# Setting biaxial strain in the (001) plane to reach a chosen mean nearest-neighbour distance in AgAuS (Cmcm)

The mean nearest-neighbour distance of AgAuS (Cmcm) is to be brought to 2.4117 Å, within 0.0010 Å, by adjusting the biaxial strain in the (001) plane. All runs use PET-OMat-S+D3(BJ) in UPET 0.3.1. The runs were restricted to -0.75, 0, +0.75 and +1.5 %, and no other settings can be evaluated.

The run at +0.75 % returns 2.4053 Å. At this stage the result is too low. It is known that stretching a crystal usually moves its atoms apart. The search therefore moves to +1.5 %, where the value is 2.4120 Å. This meets the target within the tolerance. The search concludes after two runs. Interpolation between the calculated points gives about +1.466 % for a value of exactly 2.4117 Å.